For ZnCdSeS (P3m1), the mean nearest-neighbour distance depends on the strain along [0001] under uniaxial stress. The aim is a mean nearest-neighbour distance of 2.4749 Å, within 0.0007 Å. We calculate it with Stillinger-Weber in LAMMPS. The choice of setting is limited. A run can be made at 0, +1.2, +2.4 and +3.6 % only.

The search starts at 0 %, which gives 2.4653 Å. The current value is too low. We recall that stretching a crystal usually moves its atoms apart. This points to +1.2 % as the next setting, and the calculation gives 2.4706 Å.

On a linear estimate, the target lies at about +2.2 %. The nearest setting we can use is +2.4 %. There the value is 2.4750 Å. This is within the tolerance. No further run is needed.

The table gives every run from the steps above. Rows follow the order of calculation.

```
strain (%)  mean nearest-neighbour distance (Å)
0                                        2.4653
1.2                                      2.4706
2.4                                      2.4750
```